Finding the strain along [001] under uniaxial stress that gives Ta2W2Mo (Fmm2) the wanted mean nearest-neighbour distance

At which strain along [001] under uniaxial stress does the mean nearest-neighbour distance of Ta2W2Mo (Fmm2) reach 2.704 Å, within 0.001 Å? I ran rev-vdW-DF2 calculations in CP2K 2026.2 to find out. The settings we could run are -2.4, -1.6, -0.8 and 0 %. Nothing in between was computed.

Starting at 0 % gives 2.734 Å. The value so far is too high. Since stretching a crystal usually moves its atoms apart, the next run goes to -0.8 %, which gives 2.724 Å. The last two runs, joined by a straight line, hit the target at roughly -2.40 %. -2.4 % is the nearest setting I can use, and it gives 2.704 Å. This one is inside the tolerance, and the search ends with three runs.